Search for the pressure that gives YPtSb (half-Heusler) a target change in volume per atom

At which pressure does YPtSb (half-Heusler) have a change in volume per atom of −1.173 %? A deviation of up to 0.060 % is accepted. The search uses LDA calculations run in Quantum ESPRESSO. Calculations can be performed at 0.5, 1, 1.5 and 2 GPa and at no other setting.

Run 1: 2 GPa. Result: −1.600 %. Run 1 used the outermost setting. The value was below the target. Settings past this end do not exist. The search therefore continues inward with 1.5 GPa. This run gives −1.212 %. This value is within the tolerance around the target of −1.173 %. The search is complete after two runs.